At which biaxial strain in the (100) plane does the mean nearest-neighbour distance of Ce2ZrO6 (Immm) reach 2.286 Å, within 0.001 Å? MACE-MPA-0 calculations in MACE answer this. The accessible settings are limited to 0, +0.5, +1 and +1.5 %.

Starting at +0.5 %, the value is 2.279 Å. So far the result is too low. Because stretching a crystal usually moves its atoms apart, the search moves to +1.5 %. The result there is 2.286 Å. That result meets the target of 2.286 Å within the tolerance. The search stops after two runs.